### Candidates among crystals of two elements for a specified density

The aim is to find, among 10 crystals of two elements, a crystal with a density of 4.9 g/cm³, to within 0.3 g/cm³. Each candidate is calculated in turn with revPBE+D3(BJ) in VASP. Below, I list the known mean atomic mass of every candidate.

| candidate | structure | mean atomic mass (u) |
|---|---|---|
| PbS | CsCl type | 119.6 |
| ZnS | zinc blende | 48.7 |
| HfO2 | P4_2/nmc | 70.2 |
| CdSe | wurtzite | 95.7 |
| TiC | rock salt | 29.9 |
| GaP | wurtzite | 50.3 |
| Al2O3 | R-3 | 20.4 |
| MoS2 | P6_3/mmc | 53.4 |
| PbSe | CsCl type | 143.1 |
| WC | Cmmm | 97.9 |

For crystals of two elements, earlier results show mean atomic mass and density mostly rising together: a higher mean atomic mass usually means a higher density. I pick candidates accordingly. My first run is for PbS. The density is 8.6 g/cm³. Too high. I pick HfO2, with a lower mean atomic mass of 70.2 u, and get 10.6 g/cm³. For HfO2, the value went the wrong way, which shows that the mean atomic mass is only part of the picture. As the value is too high, I went on to Al2O3, whose mean atomic mass of 20.4 u is lower. The calculation gives 3.8 g/cm³. From a straight line through the two latest results, the target lies near a mean atomic mass of 28.5 u. TiC, with 29.9 u, is closest and gives 5.1 g/cm³. This is the crystal I was looking for, so the search ends here.